Here is how I searched the 14 crystals that contain strontium for one with a Debye temperature of 171.04 K, to within 20.00 K. Each Debye temperature was calculated separately with SevenNet-0+D3(BJ) in SevenNet 0.13.0.

From earlier calculations, the mean nearest-neighbour distance of each candidate is already known, as the table below shows.

```
candidate             structure  mean nearest-neighbour distance (Å)
BaSrCa2F8                  P2/m                               2.4133
SrCaZr2O6                  Cmmm                               2.1907
Sr2I2O                     Cmmm                               2.8854
BaSrF4                    Fd-3m                               2.5822
SrTaSbO6                  F-43m                               2.0683
Sr2CdTeO6                  C2/m                               2.0875
SrLi3InTe4                P-43m                               2.8578
Sr2HfSnO6                  C2/m                               2.1602
SrTeO3                   P2_1/m                               2.0387
Sr2CaGa3Ge3H3                R3                               2.1157
Sr2ZnBiP                 P2_1/m                               2.6330
SrHf2PbO6                  Imm2                               2.1737
SrHfTaNbO8                   Cm                               1.9782
CsSrI3         cubic perovskite                               3.4466
```

Since earlier results for crystals that contain strontium show that a larger mean nearest-neighbour distance mostly comes with a lower Debye temperature, I let this guide the choice.

To begin with I took SrTeO3, which gave 256.33 K. Since the result was above the target, I moved to SrCaZr2O6, with a larger mean nearest-neighbour distance of 2.1907 Å, and got 581.34 K. Against expectation, the value for SrCaZr2O6 drifted away from the target, a sign that the mean nearest-neighbour distance is not all that matters. I went on searching. Being too high, the result pointed to a crystal with a larger mean nearest-neighbour distance. That was CsSrI3, at 3.4466 Å, with a result of 99.83 K. Since the result was below the target, I moved to Sr2I2O, with a smaller mean nearest-neighbour distance of 2.8854 Å, and got 187.79 K. That makes this crystal the one being looked for, and the search stops here.